Adjusting share of Ni replaced by Co to reach a set lattice parameter c for Mg2Ni (P6_222)

PBEsol calculations in the unnamed code are used to find at which share of Ni replaced by Co the lattice parameter c of Mg2Ni (P6_222) equals 13.11 Å, within 0.01 Å. Calculations can be carried out only at the following settings: 0, 33.3, 50, 83.3 and 100 %.

A first run at 100 % yields 13.32 Å. With the first run at the end of the available range and its result too high, all remaining candidates lie on one side. 83.3 % is tried next and gives 13.25 Å. Drawing a straight line through the last two results points to about 50 %. At 50 %, the nearest setting available, the result is 13.13 Å.

This moved toward the target without reaching it, so 33.3 % is tried next and gives 13.10 Å. Here the result falls within the tolerance, which concludes the search. An interpolation between the runs places exactly 13.11 Å at about 38.9 %.

For reference, the complete set of runs is collected here in the order they were made.

| share replaced (%) | c (Å) |
|---|---|
| 100 | 13.32 |
| 83.3 | 13.25 |
| 50 | 13.13 |
| 33.3 | 13.10 |